Calculations with CHGNet 0.3.0 in the chgnet package are used to find out which biaxial strain in the (001) plane brings the in-plane stress of Ca3Hf3Cd2C2 (P-4m2) to -5.33 GPa, to within 0.40 GPa. No settings other than -3, -1.5, +1.5 and +3 % can be used in the calculations.

Starting at -1.5 %, the calculated value is -2.67 GPa.
Because more stretching needs more tensile stress, and the value at this point is too high, it makes sense to move to -3 %. This run gave -5.23 GPa.
Since this lies within the tolerance, no further runs are needed.